Which of 10 films with (100) faces has an ionisation energy of 6.4 eV, within 0.1 eV? The ionisation energy is calculated with PBEsol in GPAW, one candidate at a time.

The mean nearest-neighbour distance of each candidate is known from earlier calculations:

| candidate | crystal structure | film | mean nearest-neighbour distance (Å) |
|---|---|---|---|
| Rb2CdCl4(100) | I4/mmm | 7.8 Å | 2.745 |
| BaMgGe(100) | P4/nmm | 4.6 Å | 2.852 |
| SnO2(100) | I4/m | 10.7 Å | 2.036 |
| Ga4InAs5(100) | I-4 | 18.2 Å | 2.498 |
| Cs2LiVS4(100) | Fddd | 7.3 Å | 2.466 |
| Zn2CdO3(100) | Cmc2_1 | 10.1 Å | 1.957 |
| Al2GaAs3(100) | I-4m2 | 10.0 Å | 2.447 |
| Al3AsP2(100) | Imm2 | 5.9 Å | 2.363 |
| MgGeO3(100) | C2/m | 6.2 Å | 1.830 |
| Si2Ge2SnC(100) | Imm2 | 3.6 Å | 2.135 |

The choice is guided by earlier results for films with (100) faces: where the mean nearest-neighbour distance is larger, the ionisation energy is mostly lower.

The first candidate is Si2Ge2SnC(100), with an ionisation energy of 4.8 eV.

Since the value is too low, the search moves to a smaller mean nearest-neighbour distance: MgGeO3(100) (1.830 Å), giving 7.9 eV.

A linear estimate from the last two results places the target near a mean nearest-neighbour distance of 1.978 Å. The closest remaining candidate is Zn2CdO3(100), at 1.957 Å, giving 6.4 eV.

This crystal meets the target 6.4 eV within the tolerance and ends the search after three runs.